Matching a target band gap within crystals of four elements

Among 11 crystals of four elements, we look for a band gap of 1.76 eV, within 0.07 eV, and run PBEsol+D3(BJ) in GPAW on one candidate at a time. The crystal structures stem from an earlier PBEsol relaxation.

We start from the mean atomic mass, which the table gives for each candidate.

| candidate | mean atomic mass (u) |
|---|---|
| AgBiPI (R3m) | 118.7 |
| MgPbSeC (R3m) | 80.6 |
| Bi2I2NCl (P-4m2) | 120.2 |
| MgZnSeS (P3m1) | 50.2 |
| MgCdTeS (P3m1) | 74.1 |
| Al2Ga2As3P (Pm) | 56.1 |
| Ba2Ag2BiSb (P-6m2) | 136.9 |
| AlIn3Bi2P2 (P1) | 106.4 |
| Mg2Zn2SeS3 (P3m1) | 44.3 |
| Al2Ga2SbAs3 (C2) | 67.5 |
| Al2Ga2SbP3 (Pm) | 51.0 |

The choice follows a trend in earlier results for crystals of four elements: a higher mean atomic mass usually comes with a smaller band gap. For AgBiPI, the first candidate, we obtain a band gap of 0.00 eV. The result falls short of the target. We therefore pick Mg2Zn2SeS3, whose mean atomic mass is lower at 44.3 u, and obtain 1.79 eV. The search therefore ends with this crystal after two runs.